# Searching crystals of space group Cmcm for a target minimum direct gap

The target is a minimum direct gap of 2.708 eV, within 0.060 eV, and the candidates are 11 crystals of space group Cmcm. Calculations with r2SCAN in VASP are run for one candidate after another.

The table below lists the formation energy of each candidate, taken from earlier calculations.

```
candidate  formation energy (eV/atom)
Ag2SiO3                        -1.571
ZnPtO3                         -0.943
CsLuCdS3                       -1.645
BiPSe4                         -0.131
CsCuCl2                        -1.415
CsLuCdTe3                      -1.253
SrZnO2                         -2.348
CrAg2O4                        -1.124
Cu2AgBr3                       -0.393
CsSnI3                         -1.196
CsLuCdSe3                      -1.555
```

Earlier results for crystals of space group Cmcm show that those with a higher formation energy mostly have a smaller minimum direct gap. The next candidate is chosen with this in mind.

The search begins with ZnPtO3, which gives 1.832 eV. The last result falls short of the target, so CsLuCdS3 is calculated next, with a lower formation energy of -1.645 eV/atom. It gives 3.249 eV. From the last two points, a straight line predicts a formation energy of roughly -1.377 eV/atom. The nearest remaining crystal is CsCuCl2, with -1.415 eV/atom. It yields 2.450 eV. The last two results, joined by a straight line, meet the target at a formation energy of about -1.489 eV/atom. Of the remaining crystals, CsLuCdSe3 (-1.555 eV/atom) is closest. It gives 2.668 eV. This crystal is the one that was looked for, so the search ends here.